Identification of a crystal with a given formation energy among crystals that contain holmium

The aim was to identify, among 16 crystals that contain holmium, a crystal whose formation energy equals -3.56 eV/atom to within 0.10 eV/atom. Calculations at the PBE+U level were run with VASP for one candidate at a time. Known values of the mean atomic mass for the candidates are listed as follows.

| candidate | structure | mean atomic mass (u) |
|---|---|---|
| LiHoMn2F8 | I422 | 36.1 |
| SrHoMn4O7 | Cmc2_1 | 44.9 |
| GdHoOs | Pnma | 170.8 |
| BaHoFe4O7 | P2_1 | 49.0 |
| HoMn4Cr3O12 | Im-3 | 36.6 |
| EuHoGa5Pd3 | Cmc2_1 | 98.5 |
| HoFeO3 | Pnma | 53.8 |
| Eu2HoAlCo8 | P6_3/mmc | 80.6 |
| Ho2V2O7 | Fd-3m | 49.4 |
| Gd2Ho4AlNi2 | Immm | 124.3 |
| EuHo2Se3S | Pnma | 107.3 |
| EuHoReB2 | Pnma | 104.9 |
| Eu2HoTaO6 | P2_1/c | 74.6 |
| Ho2NiRuO6 | P2_1/c | 58.6 |
| BaHoMn2O6 | Cmmm | 50.8 |
| GdHo2Fe2Ge7 | Amm2 | 92.3 |

Since, for crystals that contain holmium, a higher mean atomic mass has mostly been accompanied by a higher formation energy in earlier results, candidates are chosen with this in view. The first candidate was GdHo2Fe2Ge7, for which a formation energy of -0.54 eV/atom was obtained. The value exceeds the target. Accordingly, LiHoMn2F8, whose mean atomic mass is lower at 36.1 u, was calculated next and yielded -3.46 eV/atom. This crystal meets the tolerance and is recorded as the result of the search, which required two runs.